Setting the volume per atom of NaAg2PS4 (I-42m) by means of the strain along [001] under uniaxial stress

The question here is at which strain along [001] under uniaxial stress the volume per atom of NaAg2PS4 (I-42m) reaches 20.696 Å³, within 0.009 Å³. I answered it with LDA calculations in GPAW. Only a fixed set of settings could be run, namely -3.6, -2.4, -1.2 and 0 %.

My first calculation was made at 0 % and gave 20.872 Å³. The last result was too high, and because stretching a crystal usually gives it more volume, the following run used −1.2 %. It returned 20.809 Å³. From a straight line through the previous two runs, I estimated about −3.4 %. The nearest setting available was −3.6 %, where the value came out as 20.694 Å³. Since this value lies within the tolerance, no further runs were needed, and the search took three runs in total.

All of the calculations discussed above are summarised in the following table in order of execution.

```
strain (%)	volume per atom (Å³)
0	20.872
-1.2	20.809
-3.6	20.694
```